The band gap of crystals of space group Pm that contain sulfur and the choice of a candidate

Here the task is to find, among 10 crystals of space group Pm that contain sulfur, a crystal with a band gap of 2.2 eV, within 0.1 eV. The band gap is calculated in VASP with HSE06, candidate by candidate. Relaxation of the crystal structures had been done with r2SCAN before the present calculations.

The candidates and their known mean atomic masses are as follows.

```
candidate     mean atomic mass (u)
LaLu4Sc3S12                     68
Cd2Ag4GeSnS8                    69
ZnHg3SeS3                      105
Al2Cu2SO3                       33
Cd2Pb2TeSe2S                   120
In4TeS3                         85
ZnCd3SeS3                       72
Cd5Te3SeS                      106
MgCdHg2SeS3                     89
MgHg3SeS3                      100
```

Previous results for crystals of space group Pm that contain sulfur show mean atomic mass and band gap mostly moving in opposite directions, those with a higher mean atomic mass having a smaller band gap. This guides the selection. The first candidate is Cd2Pb2TeSe2S, whose band gap comes out as 0.9 eV. To raise the value, a crystal with a lower mean atomic mass is needed. LaLu4Sc3S12, with 68 u, gives 2.7 eV. The last two results, joined by a straight line, point to a mean atomic mass of about 82 u. The next candidate is In4TeS3, whose mean atomic mass of 85 u comes closest, and it gives 1.7 eV. A linear estimate from the last two results places the target near a mean atomic mass of 76 u. The closest remaining candidate is ZnCd3SeS3, at 72 u, which yields 2.2 eV. The result agrees with 2.2 eV within the tolerance, which identifies this crystal as the one sought.